For Ge3SnTe2S2 (P4/mmm), we search for the pressure that brings the mean nearest-neighbour distance to 2.825 Å, accepting any result within 0.001 Å. All runs use PET-OMAD-S in UPET 0.3.1. Runs are available at 0, 0.5, 1, 1.5 and 2 GPa and at no other settings.

Starting at 0 GPa, we get a result of 2.831 Å. The value obtained so far is too high. Since pressure usually brings the atoms closer together, the next run uses 0.5 GPa, which gives 2.824 Å. That is within the tolerance, and the search stops here, after two runs in total.